This section seeks the biaxial strain in the (001) plane for which Mg2TiSn3O10 (Cm) attains a volume per atom of 12.92 Å³, allowing a deviation of 0.02 Å³. The volume per atom is calculated with rigid-ion Morse using LAMMPS 22 Jul 2025. Runs were possible at 0, +0.75, +1.5 and +2.25 % only, and the discussion below is confined to these settings.

At 0 %, the initial calculation yields a value of 12.64 Å³. At +0.75 %, the calculation gives 12.77 Å³. This setting was selected because the preceding value was too low and because stretching a crystal usually gives it more volume. A linear estimate based on the last two runs places the target near +1.62 %. The closest setting that can be used is +1.5 %, and there the result is 12.91 Å³. As this value is within the tolerance of the target, the search is concluded, having required three runs in total.

The table that follows records each run in turn, from the first to the last.

```
strain (%)	volume per atom (Å³)
0	12.64
0.75	12.77
1.5	12.91
```